This search looked for the biaxial strain in the (0001) plane that brought the density of states near the Fermi level of HfNb3O8 (R-3m) to 0.88 states/eV per atom, with a tolerance of 0.01 states/eV per atom, using r2SCAN in VASP 6.6.1. The set of settings at which runs could be made was restricted to -2, -1, 0, +1 and +2 %.

A first calculation was made at 0 %. The result was 0.81 states/eV per atom.

The value was below the target. Since one run gave no direction, a second run followed at −1 %, giving 0.88 states/eV per atom. This met the tolerance, and no further runs were needed. In total, two runs were made.